Which of 13 films with (11-20) faces that contain titanium has a density of states near the Fermi level of 1.4 states/eV per atom, within 0.1 states/eV per atom? We calculate the density of states near the Fermi level for one candidate at a time with PBEsol in GPAW. Below is the mean nearest-neighbour distance for each candidate. These values come from earlier calculations.

```
candidate         crystal structure                    film  mean nearest-neighbour distance (Å)
HfTi2(11-20)                  P-6m2                   9.3 Å                                 2.74
TiTaC(11-20)                    R3m                   7.7 Å                                 2.08
TiMoC(11-20)                   P3m1                   4.5 Å                                 2.02
TiO(11-20)                        –  8 Å, Ti at the surface                                 2.07
Ti2CO(11-20)                   R-3m                   9.0 Å                                 2.06
HfTiC(11-20)                    R3m                   6.3 Å                                 2.08
Ti3Ni2(11-20)                     –  7 Å, Ni at the surface                                 2.37
TiP(11-20)                 P6_3/mmc                   3.5 Å                                 2.38
Zr3Ti2B10(11-20)                  –  8 Å, Ti at the surface                                 1.97
Ti2Ga(11-20)               P6_3/mmc                   9.0 Å                                 2.62
Ti2SiGe(11-20)                P-6m2                   7.0 Å                                 2.44
TiMoC2(11-20)                  R-3m                   4.5 Å                                 2.08
Ti(11-20)                    P6/mmm                  11.3 Å                                 2.63
```

For films with (11-20) faces that contain titanium, earlier results link the two properties. Those with a larger mean nearest-neighbour distance mostly have a higher density of states near the Fermi level. The next candidate is chosen on this basis.

We start with Ti2CO(11-20). It gives 0.4 states/eV per atom. This falls short. The next candidate, HfTi2(11-20), has a larger mean nearest-neighbour distance of 2.74 Å. Its result is 1.6 states/eV per atom. A linear estimate from the last two results gives a mean nearest-neighbour distance of about 2.63 Å. The closest remaining candidate is Ti(11-20), at 2.63 Å. The result is 1.4 states/eV per atom. This crystal meets the target of 1.4 states/eV per atom. The search ends here.